Question: what share of Zn replaced by Mg gives Zn4CdO5 (Cm) an effective electron mass of 0.274 mₑ, within 0.010 mₑ? Runs at several settings with PBE+D4 in VASP answer it. The crystal structures were relaxed beforehand with PBE, a different method from the one used for these values. Only the following settings can be run: 0, 25, 50, 75 and 100 %.

We start at 25 % and obtain 0.153 mₑ. Too low. One run alone does not tell which way to move, so a second run follows at 75 %, giving 0.274 mₑ. That is close enough to the target 0.274 mₑ, and the search ends after two runs.